Which of 12 crystals of four elements has a minimum direct gap of 0.75 eV, within 0.09 eV? We calculate the minimum direct gap one candidate at a time with PBE in FLEUR. All structures have already been relaxed with PBEsol, and we use them as they are. The table below lists the mean atomic mass of each candidate, which is already known.

```
candidate   structure  mean atomic mass (u)
Ga2InAsP2       I-4m2                  65.2
AlTlAsP          Pmm2                  84.3
Li2TaNbO6         R-3                  38.4
K2NaAlF6        Fm-3m                  24.2
SrCaTi2O6       I-42m                  31.9
SiGe2PbO8        Cmmm                  42.4
NaBiTeSe         P3m1                 109.6
CaTi2PbO6        Cmcm                  43.9
Sc2Al2InN5       R-3m                  32.9
LaZn2SbO6         R-3                  48.7
K2CuSbCl6       Fm-3m                  47.6
Mg2ZnCdS4        R-3m                  44.3
```

For crystals of four elements, earlier results show that the minimum direct gap mostly falls as the mean atomic mass rises, with a higher mean atomic mass giving a smaller minimum direct gap. This steers the search.

The first candidate is Mg2ZnCdS4, and its minimum direct gap comes out at 1.55 eV. The result is too high, so we move to a crystal with a higher mean atomic mass: LaZn2SbO6, with 48.7 u. It gives 2.90 eV. For LaZn2SbO6, the value moves the wrong way despite its mean atomic mass. So mean atomic mass is not the only factor, and the search continues. To bring the value down, we take AlTlAsP, a crystal with a higher mean atomic mass of 84.3 u. The result is 0.16 eV. The last value lies below the target, so the next candidate needs a lower mean atomic mass. We choose Ga2InAsP2 (65.2 u), which gives 0.78 eV. This is the crystal in question, and the search ends after four runs.